### Search over biaxial strain in the (0001) plane for a prescribed minimum direct gap of Si5Ge (P3m1)

This section describes a search for the biaxial strain in the (0001) plane that brings the minimum direct gap of Si5Ge (P3m1) to 1.726 eV, within 0.040 eV. All runs use HSE06@PBE in GPAW. The atomic positions and cell parameters were fixed at the result of a preceding relaxation with PBE. Runs can be carried out at -2, -1, 0, +1 and +2 % only.

A first calculation is carried out at 0 %. It gives 1.354 eV. As the value is too low and its dependence on the setting is not yet known, the next run is made at +1 %, with the result 1.171 eV. Fitting a straight line to the two most recent runs gives an estimate of about -2.0 %. The nearest setting that can be used is -2 %, where the result is 1.714 eV. The deviation from 1.726 eV is within the tolerance. The search is therefore complete after three runs.